At which biaxial strain in the (001) plane does the volume per atom of HfCoNiSi2 (I-4m2) reach 13.477 Å³, within 0.030 Å³? I answer this with PBEsol calculations in GPAW. I can only run the calculations at -2.4, -1.2, 0, +1.2 and +2.4 %, so the answer must be picked from these settings.

I start at 0 % and get 13.176 Å³.
With the value too low, I look at what we know: stretching a crystal usually gives it more volume. This points me to +1.2 %, and that run gives 13.333 Å³.
A straight line through the last two runs reaches the target at about +2.3 %. The nearest setting available is +2.4 %, and it gives 13.481 Å³.
This meets the target of 13.477 Å³ within the tolerance, and the search stops.